Our goal here is a density of 7.461 g/cm³ for GaInTl2Se4 (P2/m), within 0.007 g/cm³. We vary the biaxial strain in the (001) plane and calculate each setting with PET-OMAD-S in UPET. Here the calculations cover 0, +0.5, +1 and +1.5 % and no other settings.

The first run, at 0 %, gives 7.510 g/cm³. Right now we are too high. Here the physics helps: stretching a crystal usually lowers its density. That points us to +1 %, which gives 7.419 g/cm³.

A straight line through the last two runs hits the target at about +0.54 %. The nearest setting we can use is +0.5 %, and it gives 7.463 g/cm³. This one lands close enough to 7.461 g/cm³, inside the tolerance, and the search ends.

This table collects the runs described above, in the order we did them.

| strain (%) | density (g/cm³) |
|---|---|
| 0 | 7.510 |
| 1 | 7.419 |
| 0.5 | 7.463 |